# A search among films with (11-20) faces for a given electron affinity

This search goes through 11 films with (11-20) faces to find one with an electron affinity of 3.671 eV within 0.060 eV. The calculations use LDA in GPAW 26.7.0, one crystal at a time. Structural relaxation had been done separately, with PBE, prior to the calculations reported here.

The table below gives the band gap of the candidates, as obtained in earlier calculations.

| candidate | crystal structure | film | band gap (eV) |
|---|---|---|---|
| MgZnSeS(11-20) | P3m1 | 4.0 Å | 2.9 |
| Ca2Zn2SeS3(11-20) | P3m1 | 6.3 Å | 2.2 |
| CaCN2(11-20) | R-3m | 9.3 Å | 2.7 |
| AlGaInAs3(11-20) | P3m1 | 6.3 Å | 0.4 |
| In2AsP(11-20) | R3m | 4.3 Å | 1.7 |
| In3SbP2(11-20) | P3m1 | 6.6 Å | 0.5 |
| MgZnO2(11-20) | R3m | 4.9 Å | 1.9 |
| AlGaPN(11-20) | P3m1 | 7.1 Å | 1.0 |
| ZnBeO2(11-20) | P3m1 | 5.9 Å | 2.5 |
| ZnS(11-20) | wurtzite | 7.7 Å | 2.5 |
| Ga3SbAs2(11-20) | P3m1 | 10.4 Å | 0.6 |

The choice of candidates is guided by earlier results for films with (11-20) faces, in which a larger band gap mostly came with a smaller electron affinity.

The first candidate is ZnBeO2(11-20), and its electron affinity comes out as 4.018 eV. To bring the value down, we go to a larger band gap. The candidate MgZnSeS(11-20), at 2.9 eV, gives 3.643 eV. The search is complete after two runs, with this crystal as the result.